# Screening crystals that contain ruthenium for a chosen density

Which of these 12 crystals that contain ruthenium has a density of 6.2 g/cm³, within 0.3 g/cm³? We calculate the density one candidate at a time with PET-OMat-S in UPET 0.3.1.

We already have the mean atomic mass of each candidate, shown below.

```
candidate    structure  mean atomic mass (u)
NiRuGe2         Pmc2_1                  76.3
PtRh2Ru3          P3m1                 117.4
CoPd2RuSi8        R-3m                  49.8
Mn3RuTe8           R-3                 107.2
CoNiRuSi6         Imm2                  43.0
ZrTiRuN3          P3m1                  47.0
TaRu2W         Heusler                 141.7
RuN              P-62m                  57.5
Co3RuSi8          Cmmm                  41.9
Al2Ru3W3Si         P-6                 104.1
Co2RuSi        Heusler                  61.8
CoNiIrRuSi8       Pmm2                  53.0
```

In earlier results for crystals that contain ruthenium, the density was mostly higher where the mean atomic mass was higher. This tells us which candidate to try next. We start with CoNiRuSi6: 5.2 g/cm³. The result falls short, so we pick CoNiIrRuSi8, whose mean atomic mass is higher at 53.0 u. We get 6.2 g/cm³. This is the crystal we were after, found after two runs.